We look for a crystal among 8 crystals of space group P-3m1 that contain oxygen whose band gap is 3.220 eV, to within 0.100 eV. Each candidate is calculated in turn with r2SCAN, using VASP. These calculations start from structures that had previously been relaxed with PBE+D3(BJ). For all candidates, the mean atomic mass is known in advance. The values are as follows.

```
candidate  mean atomic mass (u)
CaLi2SnO4                 29.58
CaLi2ZrO4                 26.15
MgH2O2                    11.66
CdAg2GeO4                 58.10
CdCu2GeO4                 47.02
ZrTe2O8                   43.13
CdAu2GeO4                 80.37
ZnH2O2                    19.88
```

Earlier results for crystals of space group P-3m1 that contain oxygen show that those with a higher mean atomic mass mostly have a smaller band gap. This guides the choice of the next candidate.

A first calculation, for CdAu2GeO4, yields 0.000 eV. Since the value is too low, the next candidate is ZrTe2O8, with a lower mean atomic mass of 43.13 u. Its result is 3.190 eV. This crystal is the one sought, and the search ends with two runs in total.